Using PBE in VASP 6.6.1, we search for the pressure that gives AlGa2P2N (Imm2) a maximum zone-centre phonon frequency without LO shift of 581 cm⁻¹, within 10 cm⁻¹. The settings available for the runs were 0, 5, 10 and 20 GPa, and no others.

Starting with 20 GPa, we get 685 cm⁻¹. Because the starting setting was already at the edge of the range, a result that is too high leaves the search with only one direction to move in. Trying 10 GPa next gives 599 cm⁻¹.

The last step went the right way but not far enough, so we go further, to 0 GPa. It gives 497 cm⁻¹. Since the results at 0 GPa and 10 GPa bracket the target, the next run is at 5 GPa, in between. The result is 550 cm⁻¹. The search ends without a match. The target of 581 cm⁻¹ falls between the results for the neighbouring settings 5 GPa and 10 GPa, but both miss it by more than the tolerance. Of the two, 10 GPa comes closest with 599 cm⁻¹, and a straight line between them meets the target at about 8.2 GPa.

All of the runs described above are gathered in the table that follows, in the order they were made.

| pressure (GPa) | max. phonon at Γ, no LO shift (cm⁻¹) |
|---|---|
| 20 | 685 |
| 10 | 599 |
| 0 | 497 |
| 5 | 550 |